The question here is at which pressure the minimum direct gap of Si (I-43m) reaches 2.774 eV, within 0.008 eV. It is answered with SCC-DFTB calculations in DFTB+ 25.1. For this question the available runs cover 0, 0.5, 1, 1.5 and 2 GPa only.

A first calculation at 0 GPa returns 2.731 eV. The opening run sat at the end of the available range and fell short of the target. Only one direction is left to try, so 0.5 GPa follows, with a result of 2.771 eV. The value is close enough to the target of 2.774 eV, which ends the search after two runs.